**Which value of the share of Si replaced by Ge gives Si (diamond) the wanted volume per atom**

This section finds the share of Si replaced by Ge that gives Si (diamond) a volume per atom of 20.08 Å³, within 0.10 Å³. All runs used PBEsol as implemented in GPAW 26.7.0. Only 0, 25, 62.5, 75 and 100 % are available as settings for the runs.

We started at 62.5 %. This gives 21.81 Å³. The value is too high, and one run does not show which way to go. A run at 75 % gives 22.19 Å³. A straight line through the last two runs points to about 6 %. The run at 0 %, the nearest setting, gives 20.13 Å³. The search stops here, since the result matches 20.08 Å³ within the tolerance.